**Screening crystals that contain aluminium for a target formation energy**

The task here is to pick out, from 11 crystals that contain aluminium, one with a formation energy of −0.54 eV/atom to within 0.04 eV/atom. The formation energy is calculated one crystal after another, using PET-MAD-S 1.6 in UPET. The table lists the volume per atom of each candidate, known from previous calculations.

| candidate | structure | volume per atom (Å³) |
|---|---|---|
| Y2AlP3 | P-6m2 | 21.13 |
| Al2PN | Pmc2_1 | 14.80 |
| Al2GaCd3Sb3Te3 | Cm | 32.06 |
| AlGa2As2P | P3m1 | 22.00 |
| Mg14AlSb | P-6m2 | 22.25 |
| Al4SbP3 | R3m | 22.53 |
| AlIn5N6 | P31m | 14.56 |
| AlN | NiAs type | 8.38 |
| AlAuSn2 | P-3m1 | 23.06 |
| AlGaIn2P4 | Cm | 22.89 |
| BaSr4Al9 | R-3m | 25.68 |

Earlier results for crystals that contain aluminium show that those with a larger volume per atom mostly have a higher formation energy as well. That guides which candidate to try.

I started with AlGaIn2P4, which gives a formation energy of −0.48 eV/atom. Too high. Going to a smaller volume per atom, I picked AlGa2As2P (22.00 Å³), which gives −0.53 eV/atom. So this crystal is the one, and no further candidates need checking.